## Ag (fcc): finding the right pressure for a target change in volume per atom

Take Ag (fcc). Which pressure gives it a change in volume per atom of -2.6 %, to within 0.3 %? We'll find out by running r2SCAN in VASP. The choices are 3, 6, 9 and 12 GPa. Those are the only settings we can run.

Start with 12 GPa. It comes out at -8.5 %. Too low at the extreme setting. So we can drop that end and look only the other way. 9 GPa is next. The result is -6.8 %.

Draw a straight line through the last two runs. It hits the target at about 1.6 GPa. The nearest setting we can use is 3 GPa. There we get -2.6 %. This one is within the tolerance. So we are finished. It took three runs.